For Ga3As2N (I-4m2) I look for the biaxial strain in the (001) plane that brings the volume per atom to 18.356 Å³, give or take 0.020 Å³, using LDA in GPAW. My calculations are restricted to -0.8, 0, +0.8 and +1.6 %, so the answer has to come from those runs.

I start at 0 %, which gives 18.094 Å³.
The last result is too low, and stretching a crystal usually gives it more volume. I therefore chose +0.8 % as the next setting. Result: 18.225 Å³.
Taking the last two points as a straight line puts the target at roughly +1.60 %, so I go to +1.6 %, the nearest setting. It gives 18.352 Å³.
This is close enough to 18.356 Å³, and the search ends.